Calculations at the PBEsol level in VASP were used to locate the biaxial strain in the (010) plane at which Al4Ga4PN7 (Cm) attains a density of 4.64 g/cm³, to within 0.01 g/cm³. Runs can be carried out only at -2.4, -1.2, 0, +1.2 and +2.4 %, with no intermediate settings.

The search starts at -1.2 % with a result of 4.57 g/cm³. With the current value too low, the choice of the next setting follows from the fact that stretching a crystal usually lowers its density. Accordingly, -2.4 % is calculated next and yields 4.65 g/cm³. The result lies close enough to 4.64 g/cm³ to fall within the tolerance, and no further runs are needed. An exact value of 4.64 g/cm³ would correspond, by interpolation, to about -2.25 %.